We want to know the share of Bi replaced by As for which the density of AlGaBi2 (P-4m2) comes to 6.370 g/cm³ within 0.100 g/cm³. Calculations with PBEsol, carried out in GPAW, will tell us. You are limited to the settings 0, 25, 50, 75 and 100 %, and no runs can be made at values in between.

As a starting point we take 75 %, and the result is 5.222 g/cm³. The value lies below the target. Since one run does not show the direction, we try 100 % next, which gives 4.449 g/cm³. This step took us the wrong way. On the other side, at 50 %, the calculation gives 5.851 g/cm³. The linear estimate based on the last two runs is about 31 %. Since 25 % is the nearest setting we have, we run there and find 6.334 g/cm³. This lies within the tolerance of the target, so the search ends here.